For ZnNi2Ge (Heusler), the pressure is sought at which the mean nearest-neighbour distance equals 2.510 Å within a tolerance of 0.001 Å. The calculations are done with PBE in the unnamed plane-wave code. Calculations can be carried out only at the following settings: 0, 1.5, 3 and 6 GPa.

The initial calculation at 0 GPa yields 2.518 Å.

With the value too high, the choice of the next setting follows from physics: pressure usually brings the atoms closer together. The run at 1.5 GPa gives 2.510 Å.

This is within the tolerance, and the search ends here.